### Finding the biaxial strain in the (0001) plane that gives HfSiC2 (R3m) a chosen strain normal to the plane

In this example we want to find the biaxial strain in the (0001) plane at which the strain normal to the plane of HfSiC2 (R3m) comes to 0.491 %, within 0.100 %. We answer this with calculations using PET-MAD-S 1.6+D3(BJ) in UPET 0.3.1. Only -2, -1, +1 and +2 % are available as settings for the runs, and any answer must be chosen from among them.

We begin with a first run at -2 %, which gives 1.085 %.

Because the current value is too high, we need to push it the other way. Here a basic physical fact helps: a crystal that is stretched in a plane usually gets thinner across it. Following it, we choose -1 % and obtain 0.558 %. The result lies within the tolerance, which means the search is finished. Reaching 0.491 % took two runs.